For AlInAs2 (P3m1), we look for the biaxial strain in the (11-20) plane that gives a maximum zone-centre phonon frequency without LO shift of 370.3 cm⁻¹, accepting a deviation of 1.0 cm⁻¹. The runs are done with VASP at the r2SCAN level. In this protocol, the allowed settings are fixed to -3, -2, -1 and 0 %. Intermediate settings cannot be run.

The first run, at 0 %, gives 350.5 cm⁻¹. Because the opening run was made at an extreme setting and already gave a value that is too low, the search can only move in one direction. We continue with -2 %, which yields 364.3 cm⁻¹. A straight line through the last two runs reaches the target at about -2.9 %. The nearest available setting is -3 %, which gives 370.5 cm⁻¹. This lies within the tolerance around the target of 370.3 cm⁻¹, so the search ends after three runs.